The task is to identify, among 16 cadmium-doped crystals, one with a maximum gap near the Fermi level of 0.535 eV within 0.100 eV. Calculations with r2SCAN in the unnamed code are carried out for one candidate at a time. The table below records the distance to the site's neighbours of the candidates, taken from earlier calculations.

```
candidate	crystal structure	defect	mean distance to neighbours (Å)
AlIn6As7	Cm	Cd-doped, cell of 28 atoms	2.6323
Ga3InP4	Amm2	Cd-doped, cell of 32 atoms	2.4925
ZrO2	P2_1/c	Cd-doped, cell of 24 atoms	2.2822
Sc2GaN3	Cmc2_1	Cd-doped, cell of 36 atoms	2.3280
GaCuSe2	I-42d	Cd-doped, cell of 40 atoms	2.6336
Sc2S3	Fddd	Cd-doped, cell of 40 atoms	2.6857
ZnGeO3	R3c	Cd-doped, cell of 40 atoms	2.1098
GaIn3SbP3	R3m	Cd-doped, cell of 32 atoms	2.6260
In2Ag2Se3S	C2	Cd-doped, cell of 32 atoms	2.6136
In2Si2O7	Fd-3m	Cd-doped, cell of 44 atoms	2.1184
ScVO4	I4_1/a	Cd-doped, cell of 24 atoms	2.3079
Pt2Bi2O7	Fd-3m	Cd-doped, cell of 44 atoms	2.4446
Cu2AgPS4	I-42m	Cd-doped, cell of 32 atoms	2.5266
ScN	rock salt	Cd-doped, cell of 54 atoms	2.3704
LiNb3O8	Cmcm	Cd-doped, cell of 48 atoms	2.0442
BaCu2O2	I4_1/amd	Cd-doped, cell of 30 atoms	2.2626
```

The choice among the candidates draws on earlier results for cadmium-doped crystals, in which those with a larger distance to the site's neighbours mostly have a smaller maximum gap near the Fermi level.

The search started from Cd-doped BaCu2O2, for which the calculated maximum gap near the Fermi level is 0.955 eV.

The result lies above the target. Accordingly, Cd-doped Sc2GaN3 was selected, whose distance to the site's neighbours of 2.3280 Å is larger. Its calculation yielded 1.824 eV.

For Cd-doped Sc2GaN3, the rule of thumb did not hold: the result moved away from the target. Evidently more than the distance to the site's neighbours is involved, and the search proceeds. Because the result is too high, a candidate with a larger distance to the site's neighbours followed, namely Cd-doped GaIn3SbP3 with 2.6260 Å. The calculated value is 0.416 eV.

A linear estimate from the last two results suggests a distance to the site's neighbours of roughly 2.6008 Å. The closest remaining candidate is Cd-doped In2Ag2Se3S, with 2.6136 Å, whose calculation yielded 0.555 eV.

The result matches the target of 0.535 eV, so this is the crystal that was looked for.